## Strain along [100] under uniaxial stress needed for B2PN (Amm2) to reach a target minimum direct gap

The task was to find the strain along [100] under uniaxial stress at which the minimum direct gap of B2PN (Amm2) reached 1.39 eV, within 0.04 eV. This was determined with GFN1-xTB calculations in tblite. Only the settings -4.5, -3, -1.5 and 0 % were available for runs.

The first run, at 0 %, gave 1.63 eV. The search started from an end setting, where the value was found to be too high. This left settings on one side only. -3 % followed and yielded 1.06 eV. By linear estimate from the two latest runs, the target lay near -1.3 %. The next run used -1.5 % and gave 1.36 eV. This satisfied the target value, 1.39 eV, within the tolerance. The search was stopped after three runs.